We want to find the pressure at which LaC2 (I4/mmm) has a c-axis product of resistivity and mean free path of 9.280 ×10⁻¹⁶ Ω m², give or take 0.030 ×10⁻¹⁶ Ω m². To find it, we run PBEsol in the unnamed code. The set of possible runs is limited to 0, 4, 8 and 12 GPa.

The first run, at 4 GPa, gives 9.623 ×10⁻¹⁶ Ω m². The result is too high. To find out which direction helps, we make a second run at 8 GPa, which comes out at 9.278 ×10⁻¹⁶ Ω m².

This is close enough to the target of 9.280 ×10⁻¹⁶ Ω m², and we can stop. Interpolating between the runs, we'd hit exactly 9.280 ×10⁻¹⁶ Ω m² at about 7.98 GPa.